Which share of F replaced by Cl brings the density of Cs2PtF6 (Fm-3m) to 4.08 g/cm³, within 0.02 g/cm³? Calculations with r2SCAN, carried out in the unnamed code, settle this. Calculations can be run only at the settings 0, 16.7, 50, 83.3 and 100 %.

The first run, at 16.7 %, gives 4.95 g/cm³. The value exceeds the target. To learn the direction, we try 50 %, which gives 4.39 g/cm³. The last two runs define a straight line. It meets the target at roughly 68 %, so the next run is at 83.3 %. The value is 4.09 g/cm³. This meets the target of 4.08 g/cm³ within the tolerance. The search stops after three runs.